At which strain along [111] under uniaxial stress does the mean nearest-neighbour distance of FeNi3 (Cu3Au type) reach 2.5024 Å? We allow a tolerance of 0.0004 Å and find the answer with MACE-MPA-0 calculations in MACE 0.3.16. It helps to know from the start that runs are possible only at 0, +0.5, +1 and +1.5 % and at no setting in between.

The first run, at 0 %, gives 2.5084 Å.

With +1 %, the next run gives 2.5026 Å. We chose this setting because the first run, made at one end of the range, gave a value that was too high, which leaves only the settings on one side.

We have reached 2.5024 Å within the tolerance, and the search ends here.